Take W2MoN3 (R3). We change its biaxial strain in the (0001) plane until the volume per atom is 11.416 Å³, within 0.020 Å³. The calculations are PBEsol, done in Quantum ESPRESSO. There are runs at -1.6, -0.8, 0, +0.8 and +1.6 %. Those are the only settings we can use.

The search begins at 0 %, which gives 11.543 Å³.

Right now we are too high. From physics, stretching a crystal usually gives it more volume. So the next run should use -0.8 %. That run gives 11.428 Å³. That result falls inside the tolerance. The search ends here, with two runs in total.